# Tuning the volume per atom of MgC2 (rutile) by share of Mg replaced by Be

The aim is to find the share of Mg replaced by Be at which MgC2 (rutile) has a volume per atom of 10.368 Å³, within 0.200 Å³. Method: r2SCAN+rVV10 in the unnamed plane-wave code. The available settings are 0, 25, 50, 75 and 100 %, and no others can be run.

First run: 100 %, result 9.614 Å³. Starting at the extreme setting left a value that is too low. Every remaining setting lies on one side. The next run uses 75 % and gives 10.333 Å³. At 75 % the result is 10.333 Å³, which meets the target of 10.368 Å³ after two runs.